Calculations with PBEsol in the unnamed code determine the biaxial strain in the (001) plane at which the mean nearest-neighbour distance of Cr2FeO4 (spinel) comes to 1.9559 Å, within 0.0010 Å. Runs are available only at -2, -1, 0, +1 and +2 %.

The run at -1 % comes first and gives 1.9491 Å. It is known that stretching a crystal usually moves its atoms apart. The value so far being too low, +1 % was chosen next and gave 1.9609 Å. By a straight line through the two latest values, the target lies at about +0.2 %. At 0 %, the nearest setting, the result is 1.9565 Å. The target of 1.9559 Å is met within the tolerance, and the search is complete.